**Setting the mean nearest-neighbour distance of ZrTiAg (P4/nmm) by variation of share of Ag replaced by Cu**

Target for this series: a mean nearest-neighbour distance of 2.8266 Å for ZrTiAg (P4/nmm), within 0.0080 Å, by adjusting the share of Ag replaced by Cu. Calculations are done with r2SCAN in the unnamed plane-wave code. No settings other than 0, 25, 50, 75 and 100 % could be computed in this series.

The initial run at 75 % returned 2.7524 Å. The value falls short of the target, and one run alone does not indicate the direction. A second run at 25 % gave 2.8236 Å. The result agrees with the target of 2.8266 Å within the tolerance, so no further runs are needed. The search took two runs.